The search covers 8 films that contain germanium for a work function of 4.21 eV ± 0.05 eV. Each candidate is calculated separately with PBEsol in GPAW.

Earlier calculations give the mean nearest-neighbour distance for each candidate:

| candidate | crystal structure | film | mean nearest-neighbour distance (Å) |
|---|---|---|---|
| NiPtSiGe(100) | Pmn2_1 | 3.5 Å | 2.3635 |
| YAlGe(010) | Cmcm | 10.3 Å | 2.8068 |
| Si4GeC(010) | Imm2 | 5.5 Å | 2.1178 |
| W3Si4Ge2(100) | Fmm2 | 9.2 Å | 2.5349 |
| Ti2SiGe(100) | C2/m | 4.4 Å | 2.6097 |
| PtIrSiGe(100) | Pmn2_1 | 10.8 Å | 2.3970 |
| Ti2Ge2BiSb(100) | – | 7 Å, Bi at the surface | 2.6913 |
| Ge2Sn3Pb(010) | Imm2 | 13.4 Å | 2.7149 |

Earlier results for films that contain germanium mostly pair a larger mean nearest-neighbour distance with a smaller work function. The next candidate is chosen on that basis.

First run: NiPtSiGe(100), giving 4.86 eV. The value is too high. W3Si4Ge2(100), whose mean nearest-neighbour distance is larger at 2.5349 Å, gives 4.47 eV. From a straight line through the last two points, the target lies at a mean nearest-neighbour distance of roughly 2.6492 Å. Ti2SiGe(100), with 2.6097 Å, comes closest and gives 3.69 eV. The results and the guiding rule place the required mean nearest-neighbour distance between 2.5349 Å and 2.6097 Å, for a target of 4.21 eV. No remaining candidate has a mean nearest-neighbour distance in that range, so the search ends here. The nearest value obtained was 4.47 eV, for W3Si4Ge2(100).